Searching among crystals of space group Imm2 for a given volume per atom

The goal is a crystal with a volume per atom of 10.060 Å³, within 0.800 Å³, from among 12 crystals of space group Imm2. Each candidate is computed separately using r2SCAN in the unnamed plane-wave code. For all candidates, the mean atomic mass is known in advance. The values are as follows.

```
candidate   mean atomic mass (u)
In2AuSb3                     132
Zn2CdO3                       49
Sc3AlGaN5                     30
Ca3MgSe4                      58
Cu2GeSe3                      73
Ga2InSb3                     103
Al2InSb3                      89
Hf3C3N8                       49
Al2GaAsP2                     43
KCuSbO3                       45
Y2Sc2Ga3N7                    41
ScGa2InS6                     49
```

Among crystals of space group Imm2, a higher mean atomic mass has mostly gone with a larger volume per atom in earlier results. The choice of candidates follows this. For the first candidate, Cu2GeSe3, the calculated volume per atom is 21.570 Å³. This is too high, so a crystal with a lower mean atomic mass is next: Sc3AlGaN5, with 30 u. It gives 10.393 Å³. The search is complete. This crystal is the one that was looked for.